Finding a crystal with the wanted maximum zone-centre phonon frequency without LO shift among crystals of space group R32

Which of 12 crystals of space group R32 has a maximum zone-centre phonon frequency without LO shift of 337.85 cm⁻¹, within 20.00 cm⁻¹? We calculate the maximum zone-centre phonon frequency without LO shift one candidate at a time with r2SCAN in the unnamed plane-wave code.

Below is the mean atomic mass for all candidates, known before the search starts.

\begin{tabular}{lr}
\hline
candidate & mean atomic mass (u) \\
\hline
YAlO3 & 33 \\
ZnSnO3 & 46 \\
ZrAl2PbO6 & 45 \\
Ti3Al2Mo3 & 61 \\
W3P2C & 104 \\
Ta2NbN3 & 83 \\
LuAlO3 & 50 \\
Nb3Al2W3 & 111 \\
LaIn2BiO6 & 67 \\
LaLuIn2O6 & 64 \\
In4Se3S3 & 79 \\
ScAlO3 & 24 \\
\hline
\end{tabular}

Among crystals of space group R32, a higher mean atomic mass has mostly gone with a lower maximum zone-centre phonon frequency without LO shift in earlier results. We use that to guide the choice.

The first candidate is LaLuIn2O6, and its maximum zone-centre phonon frequency without LO shift comes out as 652.16 cm⁻¹. The result is too high, so the next mean atomic mass should be higher. Nb3Al2W3 has 111 u. It gives 322.42 cm⁻¹. That matches the target of 337.85 cm⁻¹, and the search ends after two runs.